The target is a volume per atom of 13.41 Å³ for HfSiC2 (R3m), within 0.01 Å³. To find the strain along [0001] under uniaxial stress that gives it, runs with MACE-MPA-0 in MACE were made. Runs are restricted to -2, -1, 0, +1 and +2 %, and no intermediate settings can be computed.

A first run at 0 % results in 13.45 Å³. It is known that stretching a crystal usually gives it more volume. As the current value is too high, the next setting is -1 %, and it gives 13.41 Å³. With this, the search is complete after two runs.